## Finding the biaxial strain in the (001) plane that gives CaTiO3 (I4/mcm) a chosen volume per atom

Task: find the biaxial strain in the (001) plane that brings the volume per atom of CaTiO3 (I4/mcm) to 11.294 Å³. The result may deviate by 0.030 Å³. We compute with PBE in Quantum ESPRESSO. The search is limited to the settings -2, -1, 0, +1 and +2 %.

The search begins at +2 %. This gives 11.775 Å³. The value so far is too high. We know that stretching a crystal usually gives it more volume. The next setting is therefore 0 %. It gives 11.454 Å³. Draw a straight line through the last two points. It meets the target near -1.0 %. At -1 %, the closest setting, we get 11.299 Å³. This is within tolerance. The answer is -1 %, where the value is 11.299 Å³. The search used three runs.

The runs are summarized in the following table. They appear in the order in which they were carried out.

| strain (%) | volume per atom (Å³) |
|---|---|
| 2 | 11.775 |
| 0 | 11.454 |
| -1 | 11.299 |